**Which of the crystals of two elements meets a set density**

Among 12 crystals of two elements, one with a density of 3.2 g/cm³, within 0.5 g/cm³, was sought. Candidates were calculated one after another with PBE in VASP. The candidates and their known mean atomic masses are listed below.

```
candidate  structure  mean atomic mass (u)
CuRe2         I4/mmm                145.32
Ta2C       CdI2 type                124.64
Al2H          P4/mmm                 18.32
Be2S5             C2                 25.47
AgBi          P4/mmm                158.43
Re2Br           R-3m                150.77
Al4Cu           Cmmm                 34.29
Dy2Ti         P6/mmm                124.29
ScBr       CsCl type                 62.43
KLa             R-3m                 89.00
Sn5H           F-43m                 99.09
Be7S           I-4m2                 11.89
```

The search drew on earlier results for crystals of two elements, in which a higher mean atomic mass mostly coincided with a higher density.

For CuRe2, the first candidate, the result was 17.2 g/cm³.

Above target, so the search moved to a lower mean atomic mass: Be7S (11.89 u) gave 1.5 g/cm³.

Linear estimate of the mean atomic mass at the target: about 26.34 u. Nearest remaining candidate: Be2S5 (25.47 u). Result: 2.4 g/cm³.

A linear estimate from the last two results placed the target near a mean atomic mass of 37.54 u. The closest candidate left was Al4Cu, at 34.29 u, which gave 3.3 g/cm³.

The match was found here, after four runs.